Below, 11 aluminium-doped crystals are examined one at a time until one has a substitution energy within 0.040 eV of 0.252 eV. Each substitution energy is calculated with PET-OMat-S in UPET 0.3.1.

The distance to the site's neighbours of each candidate is known from earlier calculations and is listed below.

```
candidate   crystal structure                      defect  mean distance to neighbours (Å)
Si                    diamond  Al-doped, cell of 54 atoms                            2.417
ZnS                    P6_3mc  Al-doped, cell of 36 atoms                            2.297
CaZn2Sb2                P-3m1  Al-doped, cell of 30 atoms                            2.725
NaMnCl3                   R-3  Al-doped, cell of 30 atoms                            2.386
CdTe              zinc blende  Al-doped, cell of 32 atoms                            2.688
Ge3N4                   Fd-3m  Al-doped, cell of 28 atoms                            1.927
Zn2BeCd3S6               P3m1  Al-doped, cell of 36 atoms                            2.286
MgZn2CdS4                 R3m  Al-doped, cell of 32 atoms                            2.320
Zn2SeS                   P3m1  Al-doped, cell of 36 atoms                            2.385
Ba3LiN               P6_3/mmc  Al-doped, cell of 30 atoms                            4.114
Si2Ge2SnC                P3m1  Al-doped, cell of 24 atoms                            2.174
```

In earlier results for aluminium-doped crystals, the substitution energy was mostly higher when the distance to the site's neighbours was larger. The next candidate is chosen with this in mind.

For the first candidate, Al-doped MgZn2CdS4, the substitution energy comes out as −0.001 eV. Too low. Moving to a larger distance to the site's neighbours, the search takes Al-doped CdTe, at 2.688 Å, which returns 0.323 eV. The value is too high, which points to a smaller distance to the site's neighbours. The next choice, Al-doped Si at 2.417 Å, yields 0.654 eV. This did not go as the rule of thumb suggested: Al-doped Si is further from the target. The distance to the site's neighbours is only part of the picture, so we continue. Since the result exceeds the target, the next choice is Al-doped Zn2SeS, whose distance to the site's neighbours of 2.385 Å is smaller. It yields 0.115 eV. The value lies below the target. The next candidate, Al-doped NaMnCl3, has a larger distance to the site's neighbours of 2.386 Å and yields 0.243 eV. So this is the crystal that was looked for, and no further candidates need to be checked.